We look for the pressure that gives HfSi3C4 (P3m1) a lattice parameter a of 3.177 Å, within 0.002 Å, using PBE calculations in Quantum ESPRESSO. The available runs cover 0, 1.5, 3 and 6 GPa and nothing in between.

The search opens at 0 GPa, where the result is 3.211 Å.

So far the result is too high, and pressure usually shortens the lattice parameters. That points the search toward 1.5 GPa, where the value becomes 3.202 Å.

Drawing a straight line through the last two points puts the target near 5.7 GPa. The closest setting we can use is 6 GPa, and it yields 3.177 Å.

This result falls inside the tolerance, and the search stops here.

The table below lists every run described above, in the order in which it was made.

| pressure (GPa) | a (Å) |
|---|---|
| 0 | 3.211 |
| 1.5 | 3.202 |
| 6 | 3.177 |